Here we search for the share of B replaced by Ga that gives BP (zinc blende) a longitudinal speed of sound of 7.902 km/s, within 0.300 km/s. Each run is a calculation with PBEsol in VASP. The available settings are 0, 25, 50, 75 and 100 %, and runs can only be done at these values.

At 100 %, the first calculation gives 6.125 km/s.
Here is what we know so far: the first run used the end of the range, and its value is too low. The remaining settings all lie on one side of it. Trying 75 % next, we get 6.780 km/s.
A linear estimate based on the last two runs points to about 32 %. At 25 %, the nearest available setting, the result is 9.122 km/s.
A straight line through the last two runs reaches the target at about 51 %. The nearest setting available is 50 %, and it gives 7.742 km/s.
This result is within the tolerance, and we are done after four runs.